This page records a search among 8 films that contain tellurium for an electron affinity of 3.8 eV, with a tolerance of 0.1 eV. Each candidate is calculated in turn with PBE in CP2K 2026.2. The crystal structures were relaxed beforehand with PBEsol.

We already have the band gaps of all the candidates from earlier work:

| candidate | crystal structure | film | band gap (eV) |
|---|---|---|---|
| Zn2TeS(11-20) | P3m1 | 8.1 Å | 2.014 |
| Cd2TeSe(11-20) | P3m1 | 8.9 Å | 1.636 |
| KNaLi2Te2(110) | Pmma | 9.3 Å | 2.054 |
| Sb4Te3Se3(010) | C2/m | 6.2 Å | 0.000 |
| HgTe(110) | zinc blende | 4.6 Å | 1.388 |
| ZnGa2TeS3(101) | – | 9 Å, Te at the surface | 1.537 |
| Ge4TeSeS2(010) | Cm | 9.9 Å | 0.679 |
| LiScTe4(001) | P2_1/c | 3.5 Å | 0.148 |

In earlier work on films that contain tellurium, the electron affinity has generally been smaller where the band gap is larger, so we pick candidates with that in mind.

The search begins with Zn2TeS(11-20), giving 3.4 eV. Too low, then, so we look for a smaller band gap and pick Cd2TeSe(11-20) (1.636 eV). The result is 3.7 eV. This is the crystal in question, found after two runs.